At which biaxial strain in the (0001) plane does the density of Si3N4 (P31c) reach 3.150 g/cm³, within 0.005 g/cm³? Calculations with PBE in VASP answer this. Runs can only be done at -1, -0.5, 0, +0.5 and +1 %. Nothing in between is available.

At 0 %, the first calculation yields 3.117 g/cm³. We know that stretching a crystal usually lowers its density. With the value so far too low, the next setting to try is −0.5 %. It gives 3.140 g/cm³. Right direction, but too short a step. The run at −1 %, further on, yields 3.163 g/cm³. The target lies between the results for −1 % and −0.5 %, two neighbouring settings, but neither result is within the tolerance. The closest is −0.5 %, with 3.140 g/cm³. A straight line between the two results reaches 3.150 g/cm³ at about −0.72 %.